### Finding the biaxial strain in the (010) plane that gives ZnCdSi2O6 (Cm) a chosen band gap

The task is to find the biaxial strain in the (010) plane at which the band gap of ZnCdSi2O6 (Cm) reaches 1.27 eV, within 0.02 eV. We answer this with PBEsol calculations in VASP. Runs are limited to -1.5, -0.75, 0, +0.75 and +1.5 %, and no other setting can be chosen.

A first run at 0 % yields 1.39 eV. This is above the target, and one run does not show which way to go, so a second run is made at -0.75 %. It gives 1.51 eV. The linear estimate from the last two runs is about +0.75 %, so the next run is at +0.75 %, the nearest available setting. It gives 1.27 eV. This meets the target within the tolerance, and the search is complete after three runs.